The question was which of 15 crystals that contain silicon had a minimum direct gap of 5.26 eV, within 0.30 eV. I calculated the minimum direct gap for one candidate at a time with HSEsol in VASP. Before these runs, the structures had already been relaxed with LDA. The table below gives the known mean atomic mass of each candidate.

| candidate | structure | mean atomic mass (u) |
|---|---|---|
| SiGe9 | R3m | 68.2 |
| Zr2SiGeO8 | I-4 | 34.3 |
| Si3Ge | P3m1 | 39.2 |
| ScTaSi2O8 | I-4m2 | 34.2 |
| SiO2 | P4_12_12 | 20.0 |
| Si4Ge3Sn | Pmm2 | 56.1 |
| Si3Sn | P3m1 | 50.7 |
| SiGe2Sn | Cm | 73.0 |
| Si3Ge4Sn | P-43m | 61.7 |
| SiO2 | P3_121 | 20.0 |
| SiGe4 | C2/m | 63.7 |
| Hf2SiGeO8 | I-4 | 48.8 |
| LuTaSi2O8 | I-4m2 | 45.0 |
| Y4ZrHfSi2O14 | Cm | 41.2 |
| Si7PbC8 | P3m1 | 31.2 |

In earlier results for crystals that contain silicon, the minimum direct gap was mostly smaller when the mean atomic mass was higher, which I used to pick the next candidate. First I calculated SiGe4. Its minimum direct gap was 1.45 eV. That was too low, so I took a crystal with a lower mean atomic mass next: Y4ZrHfSi2O14, with a mean atomic mass of 41.2 u. It gave 6.33 eV. From a linear estimate based on the last two results, the target corresponded to a mean atomic mass of roughly 46.1 u. The closest remaining candidate was LuTaSi2O8, at 45.0 u, which gave 5.40 eV. That matched the target of 5.26 eV within the tolerance, which made this crystal the answer.